# The Fermi velocity of IrRu (P-3m1) as a function of biaxial strain in the (0001) plane

For IrRu (P-3m1), the Fermi velocity depends on the biaxial strain in the (0001) plane. We look for the setting that gives 5.42 ×10⁵ m/s, within 0.01 ×10⁵ m/s, using r2SCAN in GPAW. Runs can only be made at -3, -2, -1 and 0 %.

At 0 %, the starting point, the value comes out as 5.38 ×10⁵ m/s. The opening run, at one extreme of the settings, fell short of the target. Because of this, only settings on one side are left. We try -2 % next and obtain 5.52 ×10⁵ m/s.

A straight line through the last two runs reaches the target at about -0.6 %. The nearest available setting is -1 %, which gives 5.44 ×10⁵ m/s. The settings -1 % and 0 % are neighbours, and the target of 5.42 ×10⁵ m/s lies between their results. Neither result is within the tolerance, though. The closest is -1 %, with 5.44 ×10⁵ m/s. A straight line between the two results reaches the target at about -0.7 %.